At which pressure does the lattice parameter a of HfWO5 (Pmn2_1) come to 3.80 Å? The tolerance is 0.01 Å. Runs are done with PET-MAD-S 1.6 in UPET. The choice is limited to 0, 4, 8 and 16 GPa. Runs at other settings are not possible.

First setting 0 GPa. The value comes out as 3.83 Å.

The value so far is too high. It is known that pressure usually shortens the lattice parameters. So the next setting is 8 GPa. It gives 3.77 Å.

Drawing a straight line through the two latest runs points to about 4.0 GPa. So the next run is at 4 GPa, which gives 3.80 Å.

This lies within the tolerance. The search ends.